Search among 11 crystals of space group I4/mmm for an elastic constant C11 of 80 GPa, within 10 GPa. Each candidate is calculated separately with PBEsol, using VASP 6.6.1. Earlier calculations give the mean nearest-neighbour distance for each candidate, as listed below.

\begin{tabular}{lr}
\hline
candidate & mean nearest-neighbour distance (Å) \\
\hline
SrAl4 & 2.78 \\
VNi3 & 2.46 \\
BaAu2Se2 & 2.87 \\
BaMg4 & 3.16 \\
Ba4Bi2O & 3.03 \\
Li2PtH4 & 1.80 \\
Ga2InN3 & 2.08 \\
NbPd3 & 2.74 \\
SrCo2Si2 & 2.43 \\
TaAs2 & 2.76 \\
NbGe2 & 2.75 \\
\hline
\end{tabular}

The choice is guided by earlier results for crystals of space group I4/mmm: in these, a larger mean nearest-neighbour distance mostly comes with a lower elastic constant C11.

1. NbPd3 is calculated first and gives 310 GPa.
2. Too high. Next is a crystal with a larger mean nearest-neighbour distance, namely BaMg4 (3.16 Å), which gives 21 GPa.
3. From the last two results, a straight line places the target near a mean nearest-neighbour distance of 3.07 Å. Nearest among those left: Ba4Bi2O (3.03 Å). Result: 74 GPa.

The result is within the tolerance, so this is the crystal that was looked for.